Finding the strain along [001] under uniaxial stress that gives YAlGa2N4 (I-4) the wanted transverse strain

We want the strain along [001] under uniaxial stress at which YAlGa2N4 (I-4) has a transverse strain of 0.37 %, give or take 0.06 %. I used PET-OMAD-S in UPET to find it. The settings available to me are -1.6, -0.8, +0.8 and +1.6 %, and nothing in between.

Starting at −1.6 %, I got 0.64 %. Right now the value is too high. Since a crystal that is stretched in one direction usually shrinks across it, I moved to −0.8 %. The value there is 0.33 %. This is close enough to 0.37 %. The search ends after two runs. For exactly 0.37 %, interpolation between the runs gives about −0.903 %.